Which of 15 crystals that contain silicon has a density of 5.43 g/cm³, within 0.20 g/cm³? Candidates are calculated one by one with MACE-MPA-0 in MACE. Candidates with their known mean atomic mass:

```
candidate    structure  mean atomic mass (u)
CoNiSi4           C2/m                 38.33
PtSi2             Pnnm                 83.75
Pd3PtSi3Ge          Pm                 83.90
ZrTi2VSi8         Pmm2                 38.55
Zr2TiSiO8         Cmmm                 32.20
Ti2SiGe           Cmmm                 49.11
Pd2SiGe         P2_1/m                 78.39
LaCu2Si2        I4/mmm                 64.43
HfWSi4            P2/c                 79.11
Co2NiRuSi8        C2/m                 41.86
Nb3WSi8           Immm                 57.27
ZnSiO3             R3c                 28.29
MgSi2        CdI2 type                 26.82
CrFeSi2           P2_1                 41.00
Si6Ge3Sn2C5       Imm2                 42.74
```

Earlier results on crystals that contain silicon show a trend: where mean atomic mass is higher, density is mostly higher. Candidates are chosen with this in mind.

Run 1, MgSi2: 2.33 g/cm³. Result too low. Next candidate Nb3WSi8, mean atomic mass 57.27 u, higher than before. Result 6.65 g/cm³. A straight line through the last two results puts the target at a mean atomic mass of about 48.67 u. Closest remaining: Ti2SiGe (49.11 u), giving 5.32 g/cm³. This crystal is the one the search was looking for.